The question is which of 10 crystals of four elements reaches a volume per atom of 19.2 Å³ to within 0.3 Å³. Candidates are calculated one after another with PBE+U in VASP. Below is the known mean atomic mass of every candidate.

| candidate | structure | mean atomic mass (u) |
|---|---|---|
| TiSi2SnO8 | Pm | 29 |
| Cs2NiAgF6 | R-3m | 55 |
| LiFeCuO2 | Pnma | 32 |
| RbTlNiO2 | Cccm | 76 |
| NaLiCr2O4 | P2 | 25 |
| Na2MnTl3F9 | Pmc2_1 | 59 |
| MnPdBi2O6 | C2/c | 68 |
| Ga7NiBi4O18 | P2 | 56 |
| Cr2Ni5Ag5O12 | C2 | 47 |
| KCrOF3 | Pbam | 27 |

Among crystals of four elements, earlier calculations indicate that a higher mean atomic mass usually goes with a larger volume per atom, and the search is guided accordingly.

1. Candidate 1: LiFeCuO2. Result: 10.9 Å³.
2. Since the value lies below the target, RbTlNiO2 is chosen for its higher mean atomic mass of 76 u. Its result is 19.4 Å³.

The result matches the target of 19.2 Å³, so this crystal is the one looked for, found after two runs.